The target is a bulk modulus of 90.8 GPa, within 2.0 GPa. There are 13 crystals that contain sulfur to choose from. Candidates are calculated one by one, using SevenNet-l3i5 in SevenNet. The table below shows the volume per atom for each candidate. These values come from earlier calculations.

| candidate | structure | volume per atom (Å³) |
|---|---|---|
| HfTiS4 | P2_12_12 | 20.594 |
| Zn2GaAgS4 | Pmn2_1 | 21.189 |
| MgCd5Se3S3 | P3m1 | 27.538 |
| Ca2Ir2S5O | Amm2 | 18.374 |
| Mg7Te2Se2S3 | Imm2 | 27.021 |
| LiInSeS | I2_12_12_1 | 25.236 |
| CoNi2Sn2S2 | C2/m | 16.449 |
| MgPbSeS | P4/mmm | 24.621 |
| Ta3S4 | P6_3/m | 19.217 |
| AlGaIn2S6 | R3 | 20.496 |
| GaCuHg2S4 | Aem2 | 22.749 |
| Lu4MgHgS8 | F-43m | 24.238 |
| Na2Ta2S5O | I4/mmm | 20.561 |

Earlier results cover crystals that contain sulfur. In them, the bulk modulus is mostly lower where the volume per atom is larger. This helps decide which candidate to try.

Start with AlGaIn2S6. The calculation gives 81.1 GPa. This lies below the target. A smaller volume per atom should help. Ta3S4 is taken next, with a volume per atom of 19.217 Å³. The result is 92.0 GPa. The value lies within the tolerance. The crystal we wanted has been found.